The aim is to identify, among 10 crystals of space group P1 that contain selenium, one whose density equals 6.9 g/cm³ within 0.1 g/cm³. Each candidate is calculated separately in the unnamed code using PBEsol. The mean atomic mass of each candidate is already known and is listed below.

```
candidate       mean atomic mass (u)
AlGaCu2SeS3                       50
AlTlCu2SeS3                       67
AlInCu2SeS3                       56
MgZnCd2Te3Se                      97
Li2H6SeSO10                       15
Si3GeAs4SeO                       55
Ge2PbTe2Se                       114
In4Cu4TeSe3S4                     75
Zn4Cd8Te4Se3S5                    86
MgGa2TeSe3                        75
```

Among crystals of space group P1 that contain selenium, earlier results indicate that a higher mean atomic mass mostly goes with a higher density. The choice of candidates follows this trend.

The first candidate is AlTlCu2SeS3, whose density comes out as 5.4 g/cm³. With the value too low, MgZnCd2Te3Se is chosen next for its higher mean atomic mass of 97 u. The calculation returns 5.3 g/cm³. Contrary to expectation, MgZnCd2Te3Se gives a value further from the target. The mean atomic mass is evidently not the only factor, and the search proceeds. With the value too low, Ge2PbTe2Se is chosen next for its higher mean atomic mass of 114 u. The calculation returns 6.9 g/cm³. The deviation from the target is within the tolerance, which identifies this crystal as the one sought.